# Finding the pressure that gives KLiNb2O6 (R32) a chosen effective hole mass

The goal here is to find the pressure at which KLiNb2O6 (R32) has an effective hole mass of 1.53 mₑ, within 0.02 mₑ. We answer this with LDA, using SIESTA 5.4.2. Note the two steps: the structures were relaxed with PBEsol, and the properties were calculated afterwards with a different method. Keep in mind that the settings are fixed in advance. Only 0, 4, 8 and 16 GPa can be used.

At 4 GPa, the first run gives a value of 1.88 mₑ. That is too high. To find out which way to move, a second run at 0 GPa is needed. It gives 1.97 mₑ. A straight line through the last two runs reaches the target at about 19.6 GPa. The nearest available setting is 16 GPa, which gives 1.54 mₑ. Since this is close enough to 1.53 mₑ, the search is complete.